At what biaxial strain in the (10-10) plane does the mean nearest-neighbour distance of Mg (hcp) reach 3.1417 Å, within 0.0020 Å? Calculations with PBE in SIESTA 5.4.2 were used to find out. Calculations are available only at the following settings: 0, +1.5, +3 and +4.5 %.

A first calculation at 0 % yields 3.1738 Å.

The first run sat at one end of the available settings and its value came out too high. That leaves only the settings on one side, so the next run uses +1.5 %, which gives 3.1619 Å.

A straight-line estimate through the last two runs lands at about +4.0 %. Since +4.5 % is the nearest available setting, that was run next, giving 3.1429 Å.

That is close enough to the target of 3.1417 Å, and the search ends.

Each run discussed above appears in the table below, in the order it was performed.

| strain (%) | mean nearest-neighbour distance (Å) |
|---|---|
| 0 | 3.1738 |
| 1.5 | 3.1619 |
| 4.5 | 3.1429 |